Volume per atom of ZrTi6TaSi8 (Pmm2) and the pressure required for a given value

Which pressure gives ZrTi6TaSi8 (Pmm2) a volume per atom of 14.7 Å³, to a tolerance of 0.1 Å³? Runs with MACE-MPA-0 in MACE settle the question. The settings open to calculation are restricted to 0, 4, 8 and 12 GPa.

At 0 GPa, the starting point, the result is 15.2 Å³. The last value was too high, and pressure lowers the volume per atom. Accordingly, 8 GPa is tried next and yields 14.3 Å³.

Drawing a straight line through the two latest results gives roughly 4.4 GPa. The run is made at 4 GPa, the nearest available, and returns 14.7 Å³. The result meets the target within the tolerance, and the search stops here, after three runs.